Matching a target electron affinity among films with (110) faces

Target: an electron affinity of 0.77 eV, within 0.08 eV. Candidates: 10 films with (110) faces. Method: r2SCAN in GPAW 26.7.0, one calculation per candidate. The table below shows each candidate's band gap, as found in earlier calculations.

\begin{tabular}{lrrr}
\hline
candidate & crystal structure & film & band gap (eV) \\
\hline
KCl(110) & CsCl type & 10.6 Å & 5.092 \\
HgS(110) & zinc blende & 8.3 Å & 1.032 \\
ZnO(110) & zinc blende & 8.0 Å & 1.609 \\
ZnS(110) & zinc blende & 5.7 Å & 2.842 \\
GaAs(110) & zinc blende & 6.1 Å & 0.548 \\
InN(110) & zinc blende & 5.3 Å & 0.757 \\
CdO(110) & zinc blende & 10.8 Å & 0.638 \\
HgCdTe2(110) & Pmc2\_1 & 11.9 Å & 1.131 \\
PbSe(110) & rock salt & 8.8 Å & 1.379 \\
Ba2YNbO6(110) & Fm-3m & 9.0 Å & 2.689 \\
\hline
\end{tabular}

The choice is guided by a trend seen earlier for films with (110) faces: those with a larger band gap tend to have a smaller electron affinity. For the first candidate, ZnS(110), the calculated electron affinity is 3.39 eV. Too high, so the next pick has a larger band gap. That is KCl(110), at 5.092 eV, and it comes out at 0.76 eV. That matches 0.77 eV closely enough, so this crystal is the one.